At what biaxial strain in the (001) plane does the density of MgAgP (Pnma) reach 5.226 g/cm³, within 0.020 g/cm³? We answer this with CHGNet 0.3.0+D3(BJ) calculations in the chgnet package. Runs are limited to -1.5, 0, +1.5 and +3 %, and no intermediate settings are available.

The first run, at 0 %, gives 5.342 g/cm³.
Physically, stretching a crystal usually lowers its density. As the value so far is too high, the next run was made with +1.5 %, which yields 5.261 g/cm³.
Since the last step moved toward the target but fell short, the next setting is +3 %, further along. The result is 5.172 g/cm³.
The settings +1.5 % and +3 % are neighbours, and their results bracket the target of 5.226 g/cm³. Neither result is within the tolerance, so no setting satisfies the search. The best available is +1.5 %, which gives 5.261 g/cm³, while a linear estimate places the target at about +2.1 %.

For reference, every run discussed so far is summarised below, in the order in which it was made.

```
strain (%)  density (g/cm³)
0                     5.342
1.5                   5.261
3                     5.172
```